# Biaxial strain in the (0001) plane as a route to a target volume per atom in Bi2Te2Se (R-3m)

For Bi2Te2Se (R-3m), the aim is a volume per atom of 31.091 Å³, within 0.030 Å³, and the biaxial strain in the (0001) plane needed for it is sought through calculations with PET-OMat-S+D3(BJ) in UPET. Runs could be performed at -3, -2, -1 and 0 % and at no other settings.

The first run, at 0 %, gives 31.616 Å³. The value so far was too high. Since stretching a crystal usually gives it more volume, the next run moved to −2 %, which gave 31.316 Å³.

By a linear estimate from the last two runs, the target lies at about −3.5 %. At −3 %, the nearest setting available, the value is 31.075 Å³. The result falls within the tolerance, which concluded the search.

All of the runs just described appear in the table below, arranged in the order they were performed.

<table>
<tr><th>strain (%)</th><th>volume per atom (Å³)</th></tr>
<tr><td>0</td><td>31.616</td></tr>
<tr><td>−2</td><td>31.316</td></tr>
<tr><td>−3</td><td>31.075</td></tr>
</table>